Among 12 films that contain zinc, a crystal with a band gap of 1.502 eV, within 0.080 eV, was sought by calculating the band gap of one candidate after another with PBEsol in VASP. The candidates and their mean nearest-neighbour distance, as known from earlier calculations, are set out below.

| candidate | crystal structure | film | mean nearest-neighbour distance (Å) |
|---|---|---|---|
| MgZnO2(001) | – | 8 Å, Zn at the surface | 2.11 |
| ZnSiO3(100) | C2/m | 5.9 Å | 1.81 |
| ZnAu2Pd3(11-20) | – | 8 Å, Zn at the surface | 2.62 |
| CdZnS2(11-20) | P3m1 | 9.8 Å | 2.36 |
| ZnPtAs2(11-20) | R3m | 4.0 Å | 2.40 |
| LaZnNi(10-10) | P-62m | 12.3 Å | 2.66 |
| ZnTe(10-10) | P6_422 | 9.9 Å | 2.60 |
| Mg3ZnO4(010) | C2/m | 7.5 Å | 2.03 |
| ZnO(110) | – | 9 Å, Zn at the surface | 2.05 |
| MgZn5O6(100) | C2 | 9.7 Å | 1.92 |
| K2ZnHg3(110) | – | 9 Å, Zn at the surface | 2.99 |
| Mg2ZnCdO4(11-20) | R-3m | 6.1 Å | 2.04 |

In earlier results for films that contain zinc, the band gap mostly falls as the mean nearest-neighbour distance rises, and this relation guided which candidate came next.

The first candidate is Mg2ZnCdO4(11-20), whose band gap comes out as 0.641 eV. The result lies below the target, and the search moves to a smaller mean nearest-neighbour distance. For ZnSiO3(100) (1.81 Å) the calculation yields 2.549 eV. Drawing a straight line through the last two points suggests a mean nearest-neighbour distance of roughly 1.94 Å, and MgZn5O6(100), at 1.92 Å, is the closest candidate left. Its value is 1.460 eV. Its result meets the target of 1.502 eV within the tolerance, which identifies it as the crystal sought.